The goal is a crystal with a static permittivity of 6.54, within 0.20, from among 14 crystals that contain sulfur. Each candidate is computed separately using r2SCAN+D3(BJ) in the unnamed plane-wave code.

The band gap of each candidate is known from earlier calculations and is listed below.

```json
[
  {"candidate": "CuBS2 (I-42d)", "band gap (eV)": 1.9},
  {"candidate": "ZnCu2SiS4 (Pmn2_1)", "band gap (eV)": 1.9},
  {"candidate": "K2S3 (Cmc2_1)", "band gap (eV)": 1.6},
  {"candidate": "AgGaS2 (I-42d)", "band gap (eV)": 1.6},
  {"candidate": "MgCu2SiS4 (I-42m)", "band gap (eV)": 2.2},
  {"candidate": "SnSeS (P3m1)", "band gap (eV)": 1.2},
  {"candidate": "ScAlCuAgS4 (I-4)", "band gap (eV)": 1.8},
  {"candidate": "Na2C2SN2O (Pm)", "band gap (eV)": 4.4},
  {"candidate": "AlPSe2S2 (C2)", "band gap (eV)": 2.0},
  {"candidate": "Au2C2SN2O (Pm)", "band gap (eV)": 1.9},
  {"candidate": "K2SeS2 (Cmc2_1)", "band gap (eV)": 1.3},
  {"candidate": "WS2 (R3m)", "band gap (eV)": 1.1},
  {"candidate": "Zn4CdSe4S (Imm2)", "band gap (eV)": 1.7},
  {"candidate": "WSeS (P-3m1)", "band gap (eV)": 1.0}
]
```

In earlier results for crystals that contain sulfur, the band gap and the static permittivity mostly move in opposite directions: a larger band gap comes with a lower static permittivity. The search uses this. The calculation for ScAlCuAgS4, the first candidate, yields 9.11. A value above the target calls for a larger band gap. The choice is MgCu2SiS4, whose band gap is 2.2 eV, and its result is 8.14. To bring the value down, a candidate with a larger band gap is taken: Na2C2SN2O, at 4.4 eV. The result is 6.62. The target was 6.54. This crystal meets it within the tolerance, so the search stops here.